# Adjusting the biaxial strain in the (0001) plane to set the in-plane stress of Mo4Se3S5 (P3m1)

For Mo4Se3S5 (P3m1), we searched for the biaxial strain in the (0001) plane yielding an in-plane stress of 4.8 GPa within 0.5 GPa, with each run calculated at the rev-vdW-DF2 level in VASP 6.6.1. Runs can be carried out only at -2, -1, +1 and +2 %, with no intermediate settings.

Starting at +1 %, we obtain 2.3 GPa.

So far the value is too low. It is known that more stretching needs more tensile stress, and the search therefore continues with +2 %, for which we obtain 4.5 GPa.

This agrees with the target of 4.8 GPa within the tolerance, and the search therefore ends here.